### Biaxial strain in the (001) plane needed to reach a target density in AlIn3N4 (Pc)

At which biaxial strain in the (001) plane does the density of AlIn3N4 (Pc) reach 6.20 g/cm³, within 0.01 g/cm³? This is answered here by calculations with r2SCAN in VASP 6.6.1. Calculations are available only at the following settings: -1, 0, +1 and +2 %.

We begin at 0 %, where the calculation gives 6.27 g/cm³. Because stretching a crystal usually lowers its density, a result that is too high tells us which side to search on. The next run uses +1 % and gives 6.20 g/cm³. This is within the tolerance, so the search ends here.